The task is to find the biaxial strain in the (100) plane at which RbGa3 (I-4m2) has a mean nearest-neighbour distance of 2.8351 Å, within 0.0030 Å. The runs use PBE in GPAW. The calculations can be done at -2.4, -1.2, 0, +1.2 and +2.4 % and at no other setting.

At 0 %, the first run gives 2.8514 Å. Because stretching a crystal usually moves its atoms apart and the current value is too high, the next setting to try is -1.2 %. This yields 2.8335 Å. That meets the tolerance, and the search stops after two runs.